At what share of Zr replaced by Zn does the mean nearest-neighbour distance of Zr (hcp) reach 2.98 Å, to within 0.03 Å? We answer this with calculations using PBEsol in VASP 6.6.1. Calculations are possible at 0, 25, 50, 75 and 100 %, but not at any setting in between.

At 0 %, the first calculation gives 3.15 Å. At the extreme setting the value is too high. With no setting further out to try, the search has to continue on the opposite side, and 25 % is the next candidate. Its result is 2.96 Å.

That is within the tolerance, so the search finishes after two runs. For exactly 2.98 Å, interpolation between the runs gives about 22.4 %.